**Tuning the mean nearest-neighbour distance of HfWO5 (I4mm) by pressure**

For HfWO5 (I4mm), we look for the pressure that gives a mean nearest-neighbour distance of 1.831 Å, accepting a deviation of 0.002 Å. The runs are done with UPET at the PET-OMAD-S level. No settings other than 0, 2.5, 5 and 10 GPa can be used for a run.

We start at 5 GPa and obtain 1.848 Å. Known from physics: pressure usually brings the atoms closer together. With the current value too high, the search moves to 10 GPa and obtains 1.830 Å. This lies within the tolerance around the target of 1.831 Å, so the search ends after two runs.